The maximum zone-centre phonon frequency without LO shift of crystals of space group Cm: looking for a match

We search 11 crystals of space group Cm for a maximum zone-centre phonon frequency without LO shift of 664.0 cm⁻¹, allowing 20.0 cm⁻¹ either way. One candidate at a time, the maximum zone-centre phonon frequency without LO shift is calculated with PET-OMAD-S in UPET 0.3.1. The following table gives the known mean atomic mass for every candidate.

```
candidate      mean atomic mass (u)
ZrHfTi2Si8                     49.2
InB4P5                         31.3
YSc2InN4                       43.7
MgHgS2                         72.3
Cu2HgSnTeSeS2                  89.6
Y3Al3In2N8                     43.1
CdHg2Te3                      149.4
Sc3Al2InN6                     32.3
Zn4SnTe4Se                     97.0
ZnCd6S7                        68.9
In5AsP4                        77.3
```

For crystals of space group Cm, earlier results point to an opposite trend: a higher mean atomic mass mostly means a lower maximum zone-centre phonon frequency without LO shift. That trend guides our choice.

The search opens with Cu2HgSnTeSeS2, whose calculated maximum zone-centre phonon frequency without LO shift is 292.9 cm⁻¹.

That is too low, so next we take a crystal with a lower mean atomic mass: InB4P5, whose mean atomic mass is 31.3 u. It gives 748.7 cm⁻¹.

A straight line through the last two results puts the target at a mean atomic mass of about 42.1 u. Of the candidates left, Y3Al3In2N8 comes nearest (43.1 u), and it gives 663.5 cm⁻¹.

That makes this crystal the one we wanted, and the search is done.